# Which of the crystals of space group C2/m that contain ruthenium has the wanted density of states near the Fermi level

Among 12 crystals of space group C2/m that contain ruthenium, I looked for one with a density of states near the Fermi level of 1.43 states/eV per atom to within 0.03 states/eV per atom, running PBE in CP2K 2026.2 on one candidate after the other. Before these calculations, the structures had been relaxed with PBEsol. The mean atomic mass is already known for every candidate and is listed below.

```
candidate    mean atomic mass (u)
Ta2Co3PtRu2                 117.0
Sr2RuSnO6                    49.1
RuSnPb2O6                    73.0
AlRuBi2O6                    64.2
Ga4Ru3                       83.2
NiPtRu2                     114.0
Ir6Ru                       179.2
Ta2Co3NiRu2                  99.9
Ru3Sb4                      112.9
NiRu2                        86.9
Sr2NbRuO6                    46.5
Rh5Ru                       102.6
```

Earlier results for crystals of space group C2/m that contain ruthenium show that those with a higher mean atomic mass mostly have a higher density of states near the Fermi level. That guides the choice of the next candidate. First up is Ta2Co3NiRu2. Its density of states near the Fermi level comes out at 1.00 states/eV per atom. To bring the value up, the next candidate has a higher mean atomic mass: NiPtRu2 (114.0 u). The result is 1.42 states/eV per atom. That matches the target within the tolerance, so the search stops with this crystal.